This section determines, by PBEsol calculations in SIESTA 5.4.2, the strain along a shortest lattice vector under uniaxial stress for which the ionisation energy of GeSnSe2S2 (single layer) is 5.81 eV, within 0.02 eV. Calculations can be carried out only at the following settings: -2, -1, 0, +1 and +2 %.

The initial run is made at +1 % and gives 5.91 eV. This value is too high, and a single run does not show which way to go. A second run is therefore made at -1 %, giving 5.72 eV. Drawing a straight line through the two latest results gives about -0.1 % for the target. The run is made at 0 %, the nearest available setting, and yields 5.81 eV. As this is within the tolerance of the target value, no further runs were made. The search required three runs.

The table below lists each run in the sequence in which it was performed.

```
strain (%)	ionisation energy (eV)
1	5.91
-1	5.72
0	5.81
```